# A crystal with a set band gap, sought among crystals that contain magnesium

We look among 12 crystals that contain magnesium for one with a band gap of 1.62 eV, within 0.10 eV. The candidates are calculated one after the other with r2SCAN, using VASP 6.6.1. The geometries were not relaxed with the method used here but beforehand with PBE.

The mean atomic mass is already known for every candidate and is listed in the table below.

| candidate | structure | mean atomic mass (u) |
|---|---|---|
| Mg3Cd3SeS5 | P3m1 | 54.12 |
| Mg2ZrGeO6 | R3 | 30.85 |
| MgCdW2O6 | R3 | 60.04 |
| MgCo6Si3Ge3 | P-6m2 | 52.31 |
| BaMg2P2 | P-3m1 | 49.58 |
| MgSnSeS | P4/mmm | 63.51 |
| Mg2Sb3 | P-3m1 | 82.78 |
| MgZn2Cd2O5 | R3m | 45.99 |
| Mg2Ni3Pd3N2 | P4mm | 57.20 |
| MgAl2 | Cmmm | 26.09 |
| MgZn2Cd2S5 | R3m | 54.02 |
| MgZnH4Se2O10 | P-1 | 22.87 |

The choice is guided by earlier results for crystals that contain magnesium, in which those with a higher mean atomic mass mostly have a smaller band gap. For the first candidate, MgSnSeS, the band gap comes out at 0.00 eV. Since the value falls short of the target, the next candidate should have a lower mean atomic mass. This is MgZn2Cd2O5, at 45.99 u, which yields 0.41 eV. The result is below the target. We therefore move to a lower mean atomic mass and take Mg2ZrGeO6 (30.85 u), which gives 4.70 eV. At this point the search stops. To fit, a crystal would need a mean atomic mass somewhere between 30.85 u and 45.99 u, as the rule behind the search and the values obtained so far suggest. None of the untried candidates has a mean atomic mass in that interval. The nearest value was 0.41 eV, for MgZn2Cd2O5.